The biaxial strain in its plane at which the band gap of MoSeS (single layer) reaches 1.114 eV, within 0.030 eV, is sought by calculations with PBEsol in Quantum ESPRESSO. Calculations are available for 0, +1, +2 and +3 % only.

Starting at 0 %, a value of 1.710 eV is obtained. The first run was made at the extreme setting and gave a value that is too high, so only settings on one side remain. The next run, at +1 %, gives 1.554 eV. The target is estimated at about +3.8 % by a straight line through the last two points. A run at +3 %, the nearest available setting, gives 1.122 eV. With this, the tolerance is satisfied. In total, three runs were made.